Calculations with LAK, run in VASP 6.6.1, are made one candidate at a time to find which of 10 crystals of three elements reaches a maximum zone-centre phonon frequency without LO shift of 687 cm⁻¹, within 20 cm⁻¹.

Earlier calculations give the volume per atom for every candidate, as shown in the table.

```
candidate         structure  volume per atom (Å³)
HfPbO3     cubic perovskite                  14.3
NbNiSi         half-Heusler                  15.6
TiPtGe         half-Heusler                  18.0
Zr3GeO8               P-43m                  11.1
LiNbO3     cubic perovskite                  12.4
B2SbP                   R3m                  15.2
BeTeO4                  I-4                  14.9
In3As2P               I-4m2                  28.8
Mg3Ag2Se4             P-43m                  26.3
YScN2                P4/mmm                  13.5
```

For crystals of three elements, earlier results suggest that the volume per atom and the maximum zone-centre phonon frequency without LO shift tend to move in opposite directions. Candidates with a larger volume per atom are therefore expected to have a lower maximum zone-centre phonon frequency without LO shift. Calculating B2SbP first gives a maximum zone-centre phonon frequency without LO shift of 766 cm⁻¹. To bring the value down, the search moves to a larger volume per atom. With 18.0 Å³, TiPtGe is chosen, and it gives 254 cm⁻¹. A linear estimate from the last two results places the target near a volume per atom of 15.6 Å³. The closest remaining candidate is NbNiSi (15.6 Å³), which yields 292 cm⁻¹. No match was found. The expected volume per atom lies between 15.2 Å³ and 15.6 Å³, based on the results collected and on the rule that steered the search. None of the candidates not yet tried falls inside this interval. The one that came closest was B2SbP, with 766 cm⁻¹.